Among 10 crystals of two elements, one is sought whose volume per atom equals 12.86 Å³ within 0.80 Å³. Each candidate is calculated in turn with PBE in the unnamed code. Each candidate's mean atomic mass is known beforehand and appears in the following table.

```
candidate    structure  mean atomic mass (u)
Sb6Se            Pm-3m                 115.6
Na2Nb           I4/mcm                  46.3
BN                Cmmm                  12.4
AlH4             Pm-3m                   6.2
HfO3             Fm-3m                  56.6
ZrS2          P4_2/mnm                  51.8
NaIr2           rutile                 135.8
NiSi3            Fm-3m                  35.7
GaAs       zinc blende                  72.3
ZrC          NiAs type                  51.6
```

Earlier results for crystals of two elements show that those with a higher mean atomic mass mostly have a larger volume per atom. This guides the choice of candidates.

The first candidate is BN, whose volume per atom comes out as 11.04 Å³. The value falls short of the target. The next choice is NiSi3, which has a higher mean atomic mass of 35.7 u, and the calculation gives 13.32 Å³. This is close enough to the target of 12.86 Å³, and the search among the crystals ends here.